The aim is to find, among 13 crystals that contain lead, one with a band gap of 2.3 eV ± 0.1 eV. Candidates are calculated one by one with PW91 in Quantum ESPRESSO. All structures had first been relaxed using PBE. For each candidate, the mean atomic mass is known in advance. The values are:

```
candidate            mean atomic mass (u)
SnPb (I-4m2)                       162.95
SnPbBiP (R3m)                      141.47
ZnPbS2 (P3m1)                       84.17
Si2Sn3Pb3 (P3m1)                   129.24
HfTiPb2O6 (I4mm)                    73.68
CdPb4Se5 (I-4m2)                   133.61
Rb2SrPbBr6 (P2_1/c)                 94.52
Pb2TeS (P4/mmm)                    143.51
PtPbBr6 (R-3m)                     110.21
CdPb6Te5Se2 (R3m)                  153.68
HfPbO3 (P4mm)                       86.74
MgPb (P4/mmm)                      115.75
PbTe (rock salt)                   167.40
```

Earlier data on crystals that contain lead show a trend. A higher mean atomic mass mostly comes with a smaller band gap.

The first candidate is SnPbBiP. Its band gap comes out at 0.0 eV.

This is too low. A crystal with a lower mean atomic mass is next: HfTiPb2O6, with 73.68 u. It gives 2.3 eV.

This is the crystal sought. The search ends after two runs.